The task is to tune the biaxial strain in the (001) plane for BaSrZr2O6 (P4/mmm) until its mean nearest-neighbour distance is 2.2548 Å, give or take 0.0020 Å. Each run is a PET-OMAD-S calculation in UPET. The setting is limited to a fixed set. It can take 0, +1.2, +2.4 and +3.6 %, and nothing in between.

Starting at 0 % gives 2.2405 Å. So far the value is too low. Physics helps here: stretching a crystal usually moves its atoms apart. The next run therefore uses +1.2 % and gives 2.2509 Å. The direction is right, so we keep going. At +2.4 %, the result is 2.2602 Å. The search ends without a match. The target of 2.2548 Å falls between the results for +1.2 % and +2.4 %. These are neighbouring settings, but both miss the tolerance. We report +1.2 %, which gives 2.2509 Å. Linear interpolation puts the target near +1.7 %.